The aim is to find the biaxial strain in the (0001) plane at which the mean nearest-neighbour distance of Zr2Hf2TiN5 (R-3m) reaches 2.230 Å, to within 0.001 Å. The mean nearest-neighbour distance is calculated with SevenNet-l3i5 in SevenNet. Calculations are available only at the following settings: -1, -0.5, 0, +0.5 and +1 %.

At 0 %, the first run yields 2.233 Å.

It is known that stretching a crystal usually moves its atoms apart. With the current value too high, the next run therefore uses −0.5 % and returns 2.228 Å.

Between the adjacent settings −0.5 % and 0 % the result passes through the target of 2.230 Å, but neither value is within the tolerance, so no setting is found. Of the two, −0.5 % comes closest, at 2.228 Å. By linear interpolation the target corresponds to approximately −0.30 %.